Runs with r2SCAN in VASP search for the share of O replaced by Te that brings the mean nearest-neighbour distance of Li2O (antifluorite) to 2.21 Å, within 0.04 Å. The available settings are 0, 25, 75 and 100 %, and nothing in between can be run.

Starting at 75 % yields 2.42 Å. Above target. A second run at 0 % is needed to see the direction, and it gives 1.98 Å. By a linear estimate, the target lies near 39 %. The next run uses the nearest setting, 25 %, and returns 2.20 Å. Close enough to 2.21 Å. The search stops after three runs.